The search covers 11 films with (110) faces and seeks an electron affinity of 2.74 eV, within 0.10 eV. The electron affinity of each candidate is calculated separately with HSE06@PBE in GPAW. The geometries had been optimized with PBEsol prior to the calculations reported here.

The band gap of the candidates, as obtained in earlier calculations, is summarised in the following table.

| candidate | crystal structure | film | band gap (eV) |
|---|---|---|---|
| PbTe(110) | rock salt | 9.1 Å | 1.3 |
| B3AsP2(110) | – | 10 Å, As at the surface | 1.3 |
| HfNF(110) | half-Heusler | 16.3 Å | 4.3 |
| SiC(110) | zinc blende | 7.7 Å, H-capped | 3.0 |
| MgCdTe2(110) | I-42d | 6.9 Å | 2.6 |
| AlAs(110) | zinc blende | 10.0 Å | 1.4 |
| ZrSnS4(110) | Imma | 10.3 Å | 2.0 |
| SrCaF4(110) | – | 8 Å, Ca at the surface | 7.7 |
| MgZnO2(110) | – | 8 Å, Zn at the surface | 3.0 |
| KNaSe(110) | half-Heusler | 5.2 Å | 2.8 |
| CdTe(110) | – | 9 Å, Te at the surface | 2.2 |

Within films with (110) faces, earlier results link a larger band gap to a smaller value of electron affinity in most cases. The candidates are chosen accordingly.

1. The first candidate is ZrSnS4(110), with an electron affinity of 4.81 eV.
2. Too high a value calls for a larger band gap, so SiC(110) (3.0 eV) follows. It gives 2.71 eV.

This crystal matches the target 2.74 eV, so the search stops here after two runs.